Using SevenNet-l3i5 in SevenNet, the density is calculated for one candidate after another, in order to find which of 11 crystals of space group C222 reaches 2.957 g/cm³ within 0.200 g/cm³.

The table below lists the mean atomic mass of each candidate, which is already known.

```
candidate     mean atomic mass (u)
TiCr2Ge6                      65.3
HfTi3O8                       37.5
Ta2NbSi6                      69.3
TiSi2O6                       22.2
TiCr2Sn6                      96.0
AlIn5Sb2As4                   95.4
AlGaIn4Bi4P2                 121.2
TiCr2Si6                      35.6
HfSi2GeO8                     36.3
AuHgGe8                       97.9
Al4Ni2W3                      86.3
```

Since earlier results for crystals of space group C222 show that a higher mean atomic mass mostly accompanies a higher density, this relation serves as a guide in choosing among the candidates.

The first candidate is TiCr2Sn6, whose density comes out as 7.599 g/cm³.

The value is too high. Taking TiSi2O6 next, whose mean atomic mass is 22.2 u and thus lower, gives 2.304 g/cm³.

A straight line through the last two results puts the target at a mean atomic mass of about 31.3 u. Of the crystals left, TiCr2Si6 comes nearest, with 35.6 u. It gives 4.653 g/cm³.

The search therefore ends without a match. On the evidence of the results so far and the rule that guided the search, the wanted crystal should have a mean atomic mass between 22.2 u and 35.6 u, yet none of the untried candidates falls within that interval. The closest value obtained was that of TiSi2O6, at 2.304 g/cm³.